The task was to find which of 13 crystals that contain molybdenum had an effective electron mass of 0.76 mₑ, within 0.05 mₑ. The effective electron mass was calculated with PBEsol in CP2K 2026.2 for one candidate at a time.

Earlier calculations had given the band gap for each candidate, as shown in the following table.

```json
[
  {"candidate": "CaMoO4 (I4_1/a)", "band gap (eV)": 3.283},
  {"candidate": "Sr2ZnMoO6 (I4/m)", "band gap (eV)": 2.145},
  {"candidate": "CrMoO6 (Amm2)", "band gap (eV)": 1.445},
  {"candidate": "WMoPb2O8 (I-4)", "band gap (eV)": 2.715},
  {"candidate": "Ca2ZnMoO6 (I4/m)", "band gap (eV)": 2.110},
  {"candidate": "CsFeMo2O8 (P-3m1)", "band gap (eV)": 1.000},
  {"candidate": "WMoO6 (P42_12)", "band gap (eV)": 0.467},
  {"candidate": "W2MoTeO12 (P1)", "band gap (eV)": 0.855},
  {"candidate": "Ba2ZnMoO6 (Fm-3m)", "band gap (eV)": 2.211},
  {"candidate": "Hf2WMoO10 (Pm)", "band gap (eV)": 0.867},
  {"candidate": "CsMo2BiO8 (P-3m1)", "band gap (eV)": 3.398},
  {"candidate": "HfMoO5 (Pm)", "band gap (eV)": 0.929},
  {"candidate": "Ba2WMoO8 (I-4)", "band gap (eV)": 4.149}
]
```

The choice was guided by earlier results for crystals that contain molybdenum, in which a larger band gap was mostly found together with a larger effective electron mass.

The search began with CaMoO4. Its effective electron mass came out as 2.55 mₑ.

To bring the value down, a candidate with a smaller band gap was needed. The choice was WMoO6, at 0.467 eV, and its result was 0.19 mₑ.

From a straight line through the last two results, the target corresponded to a band gap of about 1.147 eV. Among the candidates left, CsFeMo2O8 was nearest at 1.000 eV. Its result was 1.26 mₑ.

A linear estimate from the last two results placed the target at a band gap of about 0.751 eV. The nearest candidate left was W2MoTeO12 (0.855 eV), which gave 0.75 mₑ.

Since this was close enough to 0.76 mₑ, this crystal was the one looked for and the search ended after four runs.